This search looked for the biaxial strain in the (10-10) plane that gave Al4C3 (R-3m) a minimum direct gap of 2.047 eV, within 0.010 eV. The minimum direct gap was calculated with optB86b-vdW, using VASP 6.6.1. The atomic positions and cell shapes came from an earlier relaxation with r2SCAN. For this question, the available settings were -3, -2, -1 and 0 %, and each run used one of these values.

The first setting tried was −3 %, and the result was 1.828 eV. The value from the first run was too low, and that run had been made at one end of the range of settings. This left only settings on one side, and of these −1 % was run next, giving 1.979 eV. A straight line through the last two runs reached the target at about −0.1 %. The nearest available setting was 0 %, which gave 2.042 eV. The result was within the tolerance, and the search ended here after three runs.

All the runs described above are listed in the table below, in the order in which they were carried out.

| strain (%) | minimum direct gap (eV) |
|---|---|
| −3 | 1.828 |
| −1 | 1.979 |
| 0 | 2.042 |